Calculations with LDA, carried out in SIESTA, are used to find the biaxial strain in the (001) plane that brings the mean nearest-neighbour distance of Zn3Cd3Te5S (Cm) to 2.573 Å, within 0.001 Å. Runs exist for -1.5, -1, -0.5 and 0 % only.

The first run, at 0 %, gives 2.578 Å.

At this point the value is too high. From physics, stretching a crystal usually moves its atoms apart, so −1 % comes next, with a result of 2.567 Å.

A straight line through the last two runs reaches the target at about −0.45 %. The nearest available setting is −0.5 %, which gives 2.573 Å.

The search is complete after three runs, since the result lies within the tolerance.